We search 10 films with (001) faces for one with an ionisation energy of 5.6 eV, within 0.1 eV, computing candidates one by one with LDA in VASP. Geometries were relaxed with r2SCAN before the runs reported here.

The table below lists the band gap for each candidate, as known from earlier calculations.

```
candidate,crystal structure,film,band gap (eV)
ThGeO4(001),I4_1/a,11.5 Å,3.8
LiAgCl2(001),–,"11 Å, Li at the surface",1.8
GeO2(001),P4_12_12,7.2 Å,2.2
SrS(001),rock salt,14.9 Å,2.3
HfO2(001),P2_1/c,10.5 Å,4.1
CsI3(001),Pnma,5.0 Å,2.1
Hf2N2O(001),C2/c,7.2 Å,3.0
AgCl(001),–,"11 Å, Ag at the surface",0.9
Ge2SnO6(001),C2/c,5.3 Å,1.2
SiGe(001),C2/c,"9.6 Å, H-capped",0.5
```

Earlier results for films with (001) faces show that those with a larger band gap mostly have a higher ionisation energy. This guides the choice of candidates.

For SiGe(001), the first candidate, the result is 4.5 eV. Too low. Moving to a larger band gap, we try LiAgCl2(001) (1.8 eV) and get 5.6 eV. That matches the target of 5.6 eV, and the search among crystals stops here.